The aim of this part of the work was to locate the pressure for which the lattice parameter a of LaInN2 (P4/mmm) equals 3.5806 Å within a tolerance of 0.0050 Å. The calculations were carried out with PET-OMat-S in UPET 0.3.1. Since runs are possible only at 0, 3, 6 and 12 GPa, the answer is restricted to these values.

The search started from 0 GPa, which gives a value of 3.6256 Å. It is known that pressure usually shortens the lattice parameters. As the current result was too high, this pointed to 3 GPa as the next setting, and the run there gave 3.5930 Å.

Because the value moved towards the target but fell short, we went on to 12 GPa, where the calculation yields 3.5190 Å. Since the target falls between the values obtained at 3 GPa and 12 GPa, we chose 6 GPa, which lies between them, and obtained 3.5664 Å. Between the neighbouring settings 3 GPa and 6 GPa the result passes the target of 3.5806 Å, yet neither setting gives a value within the tolerance, so the search concluded without a match. The nearer result belongs to 3 GPa (3.5930 Å), and interpolating linearly suggests the target would be met at about 4.4 GPa.

The following table reports each of these runs in turn, following the order in which they were performed.

| pressure (GPa) | a (Å) |
|---|---|
| 0 | 3.6256 |
| 3 | 3.5930 |
| 12 | 3.5190 |
| 6 | 3.5664 |